Which of 8 crystals of space group P4/nmm has a minimum optical phonon frequency of 95.85 cm⁻¹, within 3.00 cm⁻¹? We calculated the minimum optical phonon frequency for one candidate at a time with r2SCAN in the unnamed plane-wave code. For each candidate, the volume per atom from earlier calculations is as follows:

```
candidate	volume per atom (Å³)
ZrSO	13.78
AgPt	16.12
ZrCoP2	14.27
LaZnSbSe	26.52
VSiGe	13.53
YInN2	13.70
ZrSnTe	24.55
HfAg	19.31
```

Going by earlier results for crystals of space group P4/nmm, candidates with a larger volume per atom should mostly have a lower minimum optical phonon frequency, so the choice is made on that basis. The search starts with AgPt, giving 74.84 cm⁻¹. The value is too low, so the next candidate, VSiGe, has a smaller volume per atom (13.53 Å³). It yields 156.86 cm⁻¹. The last two results, taken on a straight line, point to a volume per atom near 15.46 Å³. Next is ZrCoP2, closest at 14.27 Å³. It gives 94.23 cm⁻¹. So this is the one, and the search is complete after three runs.